Using PBE in GPAW 26.7.0, we calculate the minimum direct gap of 11 crystals of space group Pna2_1 one after the other until one of them comes within 0.2 eV of 4.3 eV. Earlier calculations provide the volume per atom of every candidate, as summarized in the following table.

```
candidate  volume per atom (Å³)
CO2                        7.80
GeO2                      16.29
NaAlO2                    12.82
ZnGeP2                    20.58
CdP2                      23.86
SiO2                      15.41
LiInSe2                   27.12
MgSiP2                    21.33
SnO2                      21.59
LiP5                      19.46
MgSiN2                    10.90
```

In crystals of space group Pna2_1, as earlier results show, the minimum direct gap mostly decreases as the volume per atom becomes larger. This served as our guide in the search.

We start with GeO2, which gives 3.4 eV.

Since the value is too low, the next choice is NaAlO2, with a smaller volume per atom of 12.82 Å³. Its result is 3.9 eV.

A linear estimate from the last two results gives a volume per atom of about 10.04 Å³. The closest remaining candidate is MgSiN2, at 10.90 Å³. It gives 4.4 eV.

Since this crystal meets the target, we stop here.